At which strain along [0001] under uniaxial stress does the uniaxial stress of InSb (wurtzite) reach 1.5 GPa, within 0.2 GPa? We answer this with r2SCAN calculations in VASP 6.6.1. The calculations can be run at -2.4, -1.2, +1.2 and +2.4 % and at no other settings.

A first run at +1.2 % yields 0.9 GPa.

The value so far is too low. Since more stretching needs more tensile stress, the next setting is +2.4 %, which gives 1.8 GPa.

Neither +1.2 % nor +2.4 % gives a result within the tolerance, although the target 1.5 GPa lies between them and no setting lies in between. Of the two, +2.4 % is closer, with 1.8 GPa. A linear estimate places the target at about +2.0 %.